### Finding a crystal with a chosen band gap among crystals that contain zinc

The task is to find, among 11 crystals that contain zinc, one whose band gap is 1.5 eV to within 0.1 eV. Each candidate is calculated in turn with PBE in VASP 6.6.1.

We start from known values. The mean nearest-neighbour distance of each candidate has been calculated before, and the table shows the results.

```
candidate      structure  mean nearest-neighbour distance (Å)
Mg3Zn2O5          I4/mmm                               2.1244
Zn3Cd               Pmm2                               2.7548
Zn3PbTe2Se2           Pm                               2.5994
Zn2CdS3            I-4m2                               2.3997
Zn4Cd4TeSe3S4         Pm                               2.4774
SrZn2Si2           P-3m1                               2.6291
Mg2Zn2SiGeO8          Cm                               1.8264
BaCaLiMgZn2           Pm                               3.0573
ZnIn4CuO8          F-43m                               2.0988
Mg2ZnAg3            R-3m                               2.7697
Y3ZnTlAs4          P-43m                               2.7348
```

Earlier calculations on crystals that contain zinc show that the band gap mostly decreases as the mean nearest-neighbour distance increases. This rule, which we apply only to crystals that contain zinc, guides the choice.

A calculation for Mg2Zn2SiGeO8 comes first and yields 2.6 eV.

The result is above the target. The next candidate should have a larger mean nearest-neighbour distance, so we take Mg3Zn2O5 (2.1244 Å) and obtain 2.0 eV.

From a straight line through the last two results we estimate a mean nearest-neighbour distance of 2.3727 Å. The nearest candidate left is Zn2CdS3, with 2.3997 Å, giving 1.5 eV.

This crystal meets the requirement, and we stop here after three runs.